YSc2InN4 (P4mm): setting the volume per atom by adjusting the pressure

The aim was a volume per atom of 12.583 Å³ for YSc2InN4 (P4mm), within 0.030 Å³, by adjusting the pressure. All runs were revPBE calculations in GPAW. I should mention that I'm limited to 0, 2.5, 5 and 7.5 GPa, and runs at any other setting aren't possible.

I started at 0 GPa, which gave 12.939 Å³. So far the value had come out too high. As pressure lowers the volume per atom, the sensible next step was 2.5 GPa, and that run gave 12.744 Å³. Going by a straight line through the two most recent runs, the target should lie near 4.6 GPa. I used the nearest available setting, 5 GPa, which gave 12.566 Å³. So 5 GPa does the job, giving 12.566 Å³ against the target of 12.583 Å³, and it took three runs.